# Screening of crystals of two elements by volume per atom

The aim was to find which of 15 crystals of two elements had a volume per atom of 10.60 Å³, within 0.80 Å³. The volume per atom was calculated for one candidate at a time with HSE03 in VASP.

For all candidates the mean atomic mass was known in advance:

| candidate | mean atomic mass (u) |
|---|---|
| BeTe (zinc blende) | 68 |
| NaF (rock salt) | 21 |
| InAs (zinc blende) | 95 |
| GaP (zinc blende) | 50 |
| HgS (WC type) | 116 |
| HfC (rock salt) | 95 |
| SiO2 (I-42d) | 20 |
| BN (zinc blende) | 12 |
| HgSe (zinc blende) | 140 |
| K2S (antifluorite) | 37 |
| GaAs (zinc blende) | 72 |
| MgS (wurtzite) | 28 |
| EuS (rock salt) | 92 |
| CaO (rock salt) | 28 |
| SiC (zinc blende) | 20 |

For crystals of two elements, a higher mean atomic mass had mostly gone with a larger volume per atom in earlier results, and this was used to decide which candidate to try.

HfC came first and gave a volume per atom of 12.39 Å³. Too high, so the search moved to a lower mean atomic mass, choosing GaAs at 72 u. It gave 23.07 Å³. Against the rule of thumb, GaAs took the result further from the target. The mean atomic mass was clearly not the only factor, and the search continued. Since the value exceeded the target, BN, with its lower mean atomic mass of 12 u, was taken next, giving 5.83 Å³. The result was too low. Next came K2S, with a higher mean atomic mass of 37 u, which gave 33.96 Å³. The value was above the target. A lower mean atomic mass was needed, and SiC, at 20 u, gave 10.28 Å³. Target met: SiC, with 10.28 Å³, after five runs.